## Finding the biaxial strain in the (100) plane that sets the maximum zone-centre phonon frequency without LO shift of CuBSe2 (I-42d)

Here the biaxial strain in the (100) plane is varied until the maximum zone-centre phonon frequency without LO shift of CuBSe2 (I-42d) lies within 2.00 cm⁻¹ of 623.01 cm⁻¹. Every run uses HSE06 and the unnamed program. The calculations can be carried out only at the following settings: -4.5, -3, -1.5 and 0 %.

The first run, at 0 %, gives 610.03 cm⁻¹. With the first run made at a limit of the range and its value too low, settings on only one side are left for consideration. −3 % is selected next. The result is 636.63 cm⁻¹. A straight line through the last two runs reaches the target at about −1.5 %. The nearest available setting is −1.5 %, which gives 623.20 cm⁻¹. This lies within the tolerance, so we are finished after three runs.

All of the calculations discussed so far are summarised below, in the order in which they were made.

```
strain (%)	max. phonon at Γ, no LO shift (cm⁻¹)
0	610.03
-3	636.63
-1.5	623.20
```